Goal: find the strain along [110] under uniaxial stress at which the volume per atom of Sc2InN3 (I4/mmm) reaches 11.752 Å³, within 0.007 Å³. We run MACE-MPA-0+D3(BJ) calculations in MACE. We can run the calculations only at -0.75, 0, +0.75 and +1.5 %.

We begin with −0.75 %, which yields 11.661 Å³. The value so far is too low. Since stretching a crystal usually gives it more volume, the next run moves to +0.75 %, which gives 11.753 Å³. That is within the tolerance. The search takes two runs in total.